At which biaxial strain in the (0001) plane does the density of InAs (wurtzite) come to 5.59 g/cm³, within 0.02 g/cm³? I tried to answer this with revPBE calculations in GPAW. I could only run the calculations at -4.5, -3, -1.5 and 0 %, so the answer has to come from those settings.

At 0 %, the result is 5.23 g/cm³. So far the value was too low. It is well established that stretching a crystal usually lowers its density, so the next setting to try was -1.5 %, and it gave 5.35 g/cm³.

Fitting a straight line to the last two runs points to about -4.5 %. The nearest setting, -4.5 %, gives 5.60 g/cm³. That is close enough to the target of 5.59 g/cm³, so the search ends after three runs.